Using the biaxial strain in the (001) plane to bring the volume per atom of Mg2SeS (P-4m2) to a wanted value

For Mg2SeS (P-4m2), we look for the biaxial strain in the (001) plane at which the volume per atom comes to 23.82 Å³, allowing a deviation of 0.03 Å³. Each run uses r2SCAN+rVV10 in VASP. Calculations are available only at the following settings: -2, -1, 0, +1 and +2 %.

We begin at 0 % and obtain 24.13 Å³.

The value so far is too high. Because stretching a crystal usually gives it more volume, the next setting should lie on the side this indicates, so we try −1 %. It gives 23.98 Å³.

A straight line through the last two runs reaches the target at about −2.1 %. The nearest available setting is −2 %, which gives 23.81 Å³.

That value lies close enough to the target of 23.82 Å³, and the search stops after three runs.